## Adjusting the shear strain between [100] and [010] to set the mean nearest-neighbour distance of ZrO2 (P2_1/c)

Using HSE06 in VASP, we seek the shear strain between [100] and [010] for which the mean nearest-neighbour distance of ZrO2 (P2_1/c) comes to 2.0717 Å, allowing a tolerance of 0.0006 Å. Only the settings 0, +2.25, +4.5 and +6.75 % were available for the calculations, and any answer must be drawn from them.

Starting at +2.25 %, the calculation returns 2.0810 Å. This is too high, and a single run does not show which way to go, so a second run is made at 0 %. It gives 2.0831 Å. The direction was wrong, so the next run is placed on the other side, at +6.75 %, and gives 2.0713 Å. This lies within the tolerance, so the search ends here.